# Setting the electron affinity of MgZnHgTe3 (P3m1) by adjusting the thickness of a film with (11-20) faces

The target is an electron affinity of 3.31 eV for MgZnHgTe3 (P3m1), with a tolerance of 0.03 eV, and the setting to be varied is the thickness of a film with (11-20) faces. The calculations are done with PBE+D3 in VASP 6.6.1. The crystal structures were not relaxed with the method used for the properties but, in a preceding step, with PBEsol. Runs can be carried out only at 4.5, 6.7, 9 and 11.2 Å, so the answer has to be found among these settings.

The initial run is made at 6.7 Å and gives 3.65 eV. The value lies above the target. Since one run alone does not indicate the direction to take, a second calculation is done at 4.5 Å, which gives 3.30 eV. This is close enough to the target to end the search, which took two runs in total.